Screening of chlorine-doped crystals by change in volume per atom

Among 8 chlorine-doped crystals, a crystal with a change in volume per atom of 0.5 %, within 0.1 %, is sought. Calculations with PET-OMat-S in UPET are carried out for one candidate after another. Listed below, for each candidate, is the distance to the site's neighbours as obtained in earlier calculations.

```json
[
  {"candidate": "YS", "crystal structure": "rock salt", "defect": "Cl-doped, cell of 32 atoms", "mean distance to neighbours (Å)": 2.91},
  {"candidate": "Ge4TeSe2S", "crystal structure": "R3m", "defect": "Cl-doped, cell of 32 atoms", "mean distance to neighbours (Å)": 2.88},
  {"candidate": "CoSO4", "crystal structure": "Cmcm", "defect": "Cl-doped, cell of 36 atoms", "mean distance to neighbours (Å)": 2.11},
  {"candidate": "Fe2P", "crystal structure": "P-62m", "defect": "Cl-doped, cell of 27 atoms", "mean distance to neighbours (Å)": 2.30},
  {"candidate": "Zn2TeSe", "crystal structure": "R3m", "defect": "Cl-doped, cell of 28 atoms", "mean distance to neighbours (Å)": 2.81},
  {"candidate": "BaLa2PdO5", "crystal structure": "P4/mbm", "defect": "Cl-doped, cell of 36 atoms", "mean distance to neighbours (Å)": 2.27},
  {"candidate": "ZnCd5Se2S4", "crystal structure": "Cm", "defect": "Cl-doped, cell of 24 atoms", "mean distance to neighbours (Å)": 2.81},
  {"candidate": "HfTiN2", "crystal structure": "P4/mmm", "defect": "Cl-doped, +2% biaxial strain in the (001) plane, cell of 32 atoms", "mean distance to neighbours (Å)": 2.44}
]
```

For chlorine-doped crystals, earlier results indicate that the change in volume per atom mostly falls as the distance to the site's neighbours rises. Candidates were therefore chosen on this basis.

The calculation for the first candidate, Cl-doped Zn2TeSe, yields 1.7 %. The last value lies above the target. Moving to a larger distance to the site's neighbours, Cl-doped YS (2.91 Å) is calculated, and 0.4 % is obtained. The target of 0.5 % is matched within the tolerance by this crystal, and the search was closed after two runs.